Target: bulk modulus of 195 GPa, within 7 GPa, among 15 crystals that contain rhodium. Method MACE-MPA-0, program MACE, one candidate per run.

From earlier calculations, the volume per atom is available for every candidate. These values are tabulated below.

\begin{tabular}{lrr}
\hline
candidate & structure & volume per atom (Å³) \\
\hline
In3Rh2 & P-3m1 & 19.9 \\
Co4Rh & I4/mmm & 11.7 \\
TiAlCuRh & P4mm & 14.0 \\
MnRh & CsCl type & 14.2 \\
Y2ZnRh & P4/mmm & 21.5 \\
ThRh & Cmcm & 23.4 \\
Co3RhSi4 & R3 & 11.4 \\
TiAlNiRh & P4mm & 13.5 \\
Al4CoPtRh2 & Cmmm & 13.3 \\
Al3NiPtRh & Amm2 & 13.5 \\
Co2RhMo & P4/mmm & 12.7 \\
NbCo2Rh & P4/mmm & 13.1 \\
CaRhSO2 & P4/mmm & 15.7 \\
Co3NiRh & Imm2 & 11.8 \\
TaRhWMo & F-43m & 15.9 \\
\hline
\end{tabular}

For crystals that contain rhodium, a larger volume per atom has mostly been found together with a lower bulk modulus in earlier results. The next candidate was selected on this basis.

TiAlNiRh is calculated first: 180 GPa.

The value falls short of the target. A smaller volume per atom is chosen, that of Co2RhMo (12.7 Å³), giving 245 GPa.

By the linear estimate, the volume per atom should be about 13.3 Å³. Nearest among the remaining crystals: Al4CoPtRh2, 13.3 Å³, giving 195 GPa.

This matches the target within the tolerance, and the search ends with this crystal.